Searching crystals that contain gold for a target maximum instantaneous d-shell moment

Using PBEsol+DMFT in w2dynamics 1.1.5 on the bands of Quantum ESPRESSO 7.5, candidates from 13 crystals that contain gold are calculated one after the other until one has a maximum instantaneous d-shell moment within 0.10 μB of 1.05 μB. Relaxation of the structures was done separately, with PBEsol, ahead of these runs. DMFT describes the paramagnet at 600 K.

Earlier calculations already give the maximum lasting d-shell moment of every candidate, listed below.

```json
[
  {"candidate": "MnAu2Sn", "structure": "Heusler", "max. lasting moment of a d shell (μB)": 3.793},
  {"candidate": "MnAlNiAu", "structure": "Pmmm", "max. lasting moment of a d shell (μB)": 3.269},
  {"candidate": "NiAu", "structure": "R-3m", "max. lasting moment of a d shell (μB)": 0.439},
  {"candidate": "VAu2", "structure": "Immm", "max. lasting moment of a d shell (μB)": 2.249},
  {"candidate": "NiAu2Sn", "structure": "P4/mmm", "max. lasting moment of a d shell (μB)": 0.146},
  {"candidate": "AuPd3", "structure": "Cmmm", "max. lasting moment of a d shell (μB)": 0.119},
  {"candidate": "Au4Mo", "structure": "C2/m", "max. lasting moment of a d shell (μB)": 1.534},
  {"candidate": "MnAu4", "structure": "C2/m", "max. lasting moment of a d shell (μB)": 3.882},
  {"candidate": "CrAu4", "structure": "C2/m", "max. lasting moment of a d shell (μB)": 4.327},
  {"candidate": "VAu4", "structure": "C2/m", "max. lasting moment of a d shell (μB)": 2.627},
  {"candidate": "AuPd2Sn", "structure": "P3m1", "max. lasting moment of a d shell (μB)": 0.016},
  {"candidate": "Co2AuSn", "structure": "P4/mmm", "max. lasting moment of a d shell (μB)": 0.559},
  {"candidate": "MnAu5", "structure": "Cmmm", "max. lasting moment of a d shell (μB)": 3.897}
]
```

Earlier results for crystals that contain gold show that those with a larger maximum lasting d-shell moment mostly have a larger maximum instantaneous d-shell moment. This guides the choice among the candidates.

Starting with MnAu2Sn, the result is 3.88 μB.

The result lies above the target, so the search moves to a smaller maximum lasting d-shell moment. Co2AuSn, at 0.559 μB, gives 1.48 μB.

With the value too high, AuPd2Sn comes next for its smaller maximum lasting d-shell moment of 0.016 μB, and it gives 0.64 μB.

The linear estimate from the last two results is a maximum lasting d-shell moment of about 0.281 μB. Of the crystals left, NiAu2Sn, at 0.146 μB, is nearest, and it gives 0.96 μB.

Close enough to 1.05 μB. This crystal is the one, found after four runs.